# Finding the strain along [010] under uniaxial stress that gives Ga2BP3 (Cmc2_1) a chosen uniaxial stress

For Ga2BP3 (Cmc2_1), I searched for the strain along [010] under uniaxial stress that gives a uniaxial stress of -2.3 GPa within 0.3 GPa, using calculations with PET-OMAD-S in UPET 0.3.1. Only -1.5, -0.75, +0.75 and +1.5 % could be used as settings in my runs.

I began with a run at +1.5 %, which gave 2.6 GPa.

Because more stretching needs more tensile stress, and my value was too high, I tried -0.75 % next and obtained -1.2 GPa.

Using the last two runs for a linear estimate, I expected the target at roughly -1.40 %. At -1.5 %, the closest setting I had, the result was -2.5 GPa.

Because this result is within the tolerance of the target, I did not need any further runs.